## Finding the biaxial strain in the (0001) plane at which Sc2GaInN4 (R3m) reaches a target strain normal to the plane

At which biaxial strain in the (0001) plane the strain normal to the plane of Sc2GaInN4 (R3m) comes to −1.035 %, within 0.200 %, is settled here by calculations with PBE in VASP 6.6.1. Within this work, runs are possible at -3, -1.5, +1.5 and +3 % and at no other settings.

With −3 % as the first setting, the result is 1.972 %. It is known that a crystal that is stretched in a plane usually gets thinner across it. With the present value too high, the next run therefore uses −1.5 %, which yields 0.988 %. The last two runs, joined by a straight line, place the target at about +1.6 %. At +1.5 %, the nearest setting to that, the result is −0.983 %. The search is complete after three runs, since +1.5 % gives −0.983 %, which meets the target.